Objective: a mean nearest-neighbour distance of 2.315 Å ± 0.001 Å for Ni3PtSi4 (Pm), reached by adjusting the biaxial strain in the (100) plane. Method: PBE, run in VASP. Calculations are restricted to the settings -1.5, -1, -0.5 and 0 %.

The first run, at −0.5 %, gives 2.319 Å.
The result so far is too high, and stretching a crystal usually moves its atoms apart. On that basis the search continues with −1 %, which returns 2.315 Å.
That meets the target of 2.315 Å within the set tolerance, so no further runs are needed.